Among 13 crystals that contain strontium, a crystal with an elastic constant C12 of 82 GPa, to within 4 GPa, was sought. Candidates were calculated one after another with PBEsol, using VASP.

Values of the formation energy for each candidate were available from earlier calculations and are listed in the following table.

| candidate | structure | formation energy (eV/atom) |
|---|---|---|
| SrS | rock salt | −2.190 |
| Sr2Cu2SeSF2 | P4mm | −2.094 |
| Sr2BrN | R-3m | −1.433 |
| SrCaNb2O6 | P4/mmm | −2.919 |
| NaSrIn3P4 | P-43m | −0.257 |
| SrZnNF | P4/nmm | −1.612 |
| SrHfAl2O6 | P4/mmm | −3.055 |
| Sr3V2O8 | R-3m | −2.955 |
| Sr2ScNbO6 | Fm-3m | −3.234 |
| SrCaPI | P4/mmm | −1.255 |
| SrPdO2 | P4/mmm | −1.707 |
| SrTi2SnO6 | Fm-3m | −2.803 |
| Sr2TiO4 | I4/mmm | −3.184 |

Earlier work on crystals that contain strontium had shown a general tendency for a higher formation energy to accompany a lower elastic constant C12, and the search followed this tendency. Sr2Cu2SeSF2 was calculated first, and its elastic constant C12 was found to be 33 GPa. Being too low, the result led to the choice of Sr2TiO4, a crystal with a lower formation energy of −3.184 eV/atom, which yielded 67 GPa. To raise the result, a candidate with a lower formation energy was selected, namely Sr2ScNbO6 (−3.234 eV/atom). It gave 81 GPa. This crystal satisfied the requirement of 82 GPa, and the search closed after three runs.